# A crystal with a chosen maximum zone-centre phonon frequency without LO shift among crystals that contain silver

Among 14 crystals that contain silver, the task is to find one with a maximum zone-centre phonon frequency without LO shift of 237 cm⁻¹, within 10 cm⁻¹. Candidates were run with PBEsol in GPAW, one by one. The table below gives the mean atomic mass of each candidate, which is known beforehand.

| candidate | structure | mean atomic mass (u) |
|---|---|---|
| AgSn | I4_1/amd | 113.29 |
| AgH | wurtzite | 54.44 |
| KY2AgO4 | C2/m | 48.60 |
| InAgAu | half-Heusler | 139.89 |
| LiLaAg2 | P4/mmm | 90.40 |
| KAgI2 | P-3m1 | 100.19 |
| Ag2PbS2 | P-3m1 | 97.41 |
| AgCl | I4_1/amd | 71.66 |
| CuAgI2 | P3m1 | 106.30 |
| CaLiAlAg | F-43m | 45.47 |
| AlCu2Ag | P4mm | 65.49 |
| Cs2AgBiBr6 | Fm-3m | 106.21 |
| AgW | CsCl type | 145.86 |
| Ag2Se | I4/mmm | 98.24 |

Among crystals that contain silver, a higher mean atomic mass has mostly gone with a lower maximum zone-centre phonon frequency without LO shift in earlier results, and the search uses this.

1. First in line is Ag2Se. Its maximum zone-centre phonon frequency without LO shift is 78 cm⁻¹.
2. Since the value is too low, the next candidate should have a lower mean atomic mass. That is AgCl, at 71.66 u, and it yields 329 cm⁻¹.
3. A straight line through the last two results puts the target at a mean atomic mass of about 81.40 u. Of the crystals left, LiLaAg2 comes nearest (90.40 u), and it gives 233 cm⁻¹.

This crystal is the one we were looking for, so the search stops here.